### Searching films that contain indium for a target ionisation energy

Which of 12 films that contain indium had an ionisation energy of 7.4 eV, within 0.1 eV? To find out, we calculated the ionisation energy of one candidate at a time, using PBE in VASP. Before starting, we collected the mean nearest-neighbour distance of every candidate from earlier calculations, as shown in the following table.

```
candidate	crystal structure	film	mean nearest-neighbour distance (Å)
AlInBiSb(11-20)	R3m	4.6 Å	2.735
In2Ge2O7(110)	C2/m	5.3 Å	1.844
In2SeS(100)	Pmn2_1	4.1 Å	2.553
In5Sb3As2(100)	I-4m2	6.9 Å	2.762
Ga2InSb2P(11-20)	P3m1	8.7 Å	2.561
SrIn2As2(11-20)	P6_3/mmc	4.3 Å	2.702
In3SbAsP(100)	Imm2	8.9 Å	2.651
In3SbAs2(100)	Imm2	6.7 Å	2.706
SrIn2P2(11-20)	P6_3/mmc	4.1 Å	2.599
Sc3In2N5(110)	I4/mmm	9.2 Å	2.224
InGaZnO4(11-20)	R3m	8.4 Å	1.971
Al5Ga5In5As9P6(010)	–	10 Å, P at the surface	2.464
```

We used a trend seen in earlier results for films that contain indium: those with a larger mean nearest-neighbour distance mostly had a lower ionisation energy. This guided which candidate we picked.

As the first candidate we took In5Sb3As2(100). The result was 4.6 eV. The last value was too low, so we looked for a smaller mean nearest-neighbour distance. With 1.971 Å, InGaZnO4(11-20) fit, and it gave 6.1 eV. Too low. We moved to a crystal with a smaller mean nearest-neighbour distance and chose In2Ge2O7(110), at 1.844 Å. Its result was 7.4 eV. Its result fell within the tolerance of the target, and we ended the search after three runs.